**Which share of Nb replaced by Cr gives TaNbN2 (P-6) the wanted mean nearest-neighbour distance**

This search sought the share of Nb replaced by Cr giving TaNbN2 (P-6) a mean nearest-neighbour distance of 1.985 Å, within 0.005 Å. All runs used PBEsol with VASP. Runs were possible only at 0, 33.3, 66.7 and 100 %.

Run 1 was made at 66.7 % and gave 2.006 Å.

Since the result was too high and the direction was not yet known, a run at 33.3 % was added. It returned 2.059 Å.

The value went the wrong way. The run at 100 %, on the other side, gave 1.982 Å.

The result fell inside the tolerance, so no further runs were made. The search took three runs.